## Finding the right effective electron mass among crystals that contain arsenic

We look for a crystal with an effective electron mass of 1.082 mₑ, within 0.040 mₑ, among 16 crystals that contain arsenic, calculating one candidate after another with r2SCAN in VASP 6.6.1. Each structure had first been relaxed with PBE, a separate method from that used for the calculations themselves.

Earlier calculations already give the band gap of each candidate, as the table below shows.

```
candidate     structure  band gap (eV)
TaNbSbAsO10        Amm2            3.0
Al4As3N           I-42m            1.1
In8As3P5             Pm            0.5
Al4AsP3             R3m            1.7
Ga3In2AsP4         Imm2            1.1
SnAs2S4            Pnma            0.8
Zr2Fe2AsI           R3m            0.9
Al5As4P             R3m            1.8
Li2Pt4BiAsO8       P4mm            0.8
Al2Ga2As3N           C2            0.7
Al8AsP7             R3m            1.6
Al3In3AsP5         Pmm2            1.7
NaLiAs2F12         R-3m            5.7
Al3Ga2SbAs4         R3m            0.3
Al3Ga3AsP5         Pmm2            1.7
Al3SbAs2           P3m1            1.0
```

Previous results for crystals that contain arsenic suggest a useful rule: where the band gap is larger, the effective electron mass is mostly larger too. The search makes use of this. The first candidate is SnAs2S4, with an effective electron mass of 0.275 mₑ. Too low, so we turn to a larger band gap, choosing TaNbSbAsO10 (3.0 eV), which gives 1.116 mₑ. With that result, the search has found its crystal, after two runs.